**A target band gap among crystals that contain mercury**

The aim is to find which of 10 crystals that contain mercury has a band gap of 2.13 eV, within 0.06 eV. The band gap is calculated for one candidate at a time with CAM-B3LYP in VASP. The calculations used crystal structures that had been relaxed beforehand with r2SCAN. For every candidate, the mean atomic mass is known beforehand, as shown below.

| candidate | structure | mean atomic mass (u) |
|---|---|---|
| HgTe | wurtzite | 164.1 |
| CuAgHgSnS4 | I-4 | 77.4 |
| Cu2HgSnSe4 | I-42m | 95.3 |
| Cu2HgGeS4 | I-4 | 66.1 |
| Cd2HgTe3 | Cmc2_1 | 134.7 |
| Cu2HgGeS4 | I-42m | 66.1 |
| HfCuAgHgS4 | I-4 | 84.8 |
| Cd3HgTe2Se2 | P3m1 | 118.9 |
| Cd5HgTe6 | P31m | 127.4 |
| CdHg5Te6 | P31m | 156.7 |

The next candidate was chosen using a trend from earlier results for crystals that contain mercury: a higher mean atomic mass mostly goes with a smaller band gap.

1. The first calculation, for Cd5HgTe6, gives 3.61 eV.
2. The value lies above the target. The next candidate, HgTe, has a higher mean atomic mass of 164.1 u and gives 2.14 eV.

This is within the tolerance, and the search ended after two runs with this crystal.